**Finding the biaxial strain in the (0001) plane that gives C (R-3m) a target in-plane stress**

We search for the biaxial strain in the (0001) plane at which the in-plane stress of C (R-3m) reaches 12.28 GPa within 2.00 GPa, computing each run with rev-vdW-DF2 in VASP 6.6.1. The setup permits runs at -2, -1, +1 and +2 %. No intermediate or further settings enter the calculation.

At +2 %, the first calculation yields 22.06 GPa. The current value is too high. Since more stretching needs more tensile stress, the search moves to +1 %, which gives 11.60 GPa. That meets the tolerance, so no further run is needed.